### Tuning the volume per atom of Rb2SnF6 (P-3m1) by biaxial strain in the (0001) plane

Exercise: at which biaxial strain in the (0001) plane does the volume per atom of Rb2SnF6 (P-3m1) reach 18.80 Å³, within 0.05 Å³? Calculations with PBE in GPAW 26.7.0 answer this. The available settings are limited to 0, +1, +2 and +3 %.

The first run, at 0 %, gives 18.21 Å³.

With the value too low and given that stretching a crystal usually gives it more volume, the search moves to +1 %. Result: 18.43 Å³.

Drawing a straight line through the last two points puts the target near +2.7 %. We run the nearest setting, +3 %, and get 18.90 Å³.

The target lies between the results at +1 % and +3 %, so +2 %, between the two, comes next. It gives 18.66 Å³.

No setting meets the tolerance. The target 18.80 Å³ lies between the results for the neighbours +2 % and +3 %, but neither is close enough. The nearer is +3 %, with 18.90 Å³, and a straight line between the two reaches 18.80 Å³ at about +2.6 %.